We search 13 crystals of space group R3m for a Young's modulus of 233 GPa, within 10 GPa, and calculate the Young's modulus for one candidate at a time with MACE-MPA-0 in MACE. Earlier calculations give the volume per atom of each candidate, as listed below.

```
candidate    volume per atom (Å³)
Al3GaIn3Sb7                  32.5
InBiSbAs                     28.3
LaScCO                       15.3
LaCeZn17                     16.6
NaAgO                        16.1
Ti3Nb2C2N3                   10.3
In7As6P                      29.2
GeSe                         23.5
InAu2Sn2Pb                   26.6
Sc2GaIn2N5                   11.8
TaSiC2                       12.4
Ti4VCN4                       9.5
Li2CdSi2Sn                   20.4
```

To choose the next candidate, I rely on earlier results for crystals of space group R3m: those with a larger volume per atom mostly have a lower Young's modulus.

We start with Ti4VCN4, whose Young's modulus comes out at 391 GPa.

With the result above the target, we turn to a larger volume per atom. The candidate Li2CdSi2Sn has a volume per atom of 20.4 Å³ and gives 59 GPa.

A straight line through the last two results places the target at a volume per atom of about 14.7 Å³. Of the remaining candidates, LaScCO comes closest (15.3 Å³), and it gives 158 GPa.

We fit a straight line to the last two results and obtain a volume per atom of about 11.4 Å³ for the target. The closest remaining candidate, Sc2GaIn2N5 with 11.8 Å³, gives 239 GPa.

The search stops here, after four runs, because this crystal meets the target closely enough.